Which pressure gives BPO4 (I-4) a band gap of 7.22 eV, to within 0.04 eV? This is determined by calculations with rVV10 in VASP. Calculations are limited to 0, 4, 8 and 16 GPa.

The search begins at 0 GPa, which gives 6.98 eV. Because the first run sat at the edge of the range and its value was too low, the search can only move in one direction. 4 GPa is next and yields 7.20 eV. This is within the tolerance, and the search ends after two runs.